# A worked search: the maximum zone-centre phonon frequency without LO shift of crystals of space group P4/nmm

In this example we had 11 crystals of space group P4/nmm and wanted to find one with a maximum zone-centre phonon frequency without LO shift of 715 cm⁻¹, within 20 cm⁻¹. We calculated the maximum zone-centre phonon frequency without LO shift with PBEsol in the unnamed code, one candidate at a time. For each candidate, the bulk modulus was available from earlier calculations, and we gathered these values into the table below.

| candidate | bulk modulus (GPa) |
|---|---|
| VAu | 192.8 |
| LaNiBP | 115.4 |
| BaIn2 | 27.7 |
| NbWC | 295.5 |
| ZrVN | 233.4 |
| HfTaN | 222.6 |
| LaCrPO | 95.6 |
| HfTiC2 | 251.4 |
| TiNbCu | 153.2 |
| NbRuN | 308.1 |
| NiIrGe | 235.7 |

Our choice was guided by earlier results for crystals of space group P4/nmm. In those, a higher bulk modulus had mostly come with a higher maximum zone-centre phonon frequency without LO shift.

Our first calculation was for BaIn2, which gave 129 cm⁻¹. The last value was too low, so we looked for a higher bulk modulus. With 295.5 GPa, NbWC fit, and it gave 713 cm⁻¹. This crystal met the target of 715 cm⁻¹ within the tolerance, so we stopped.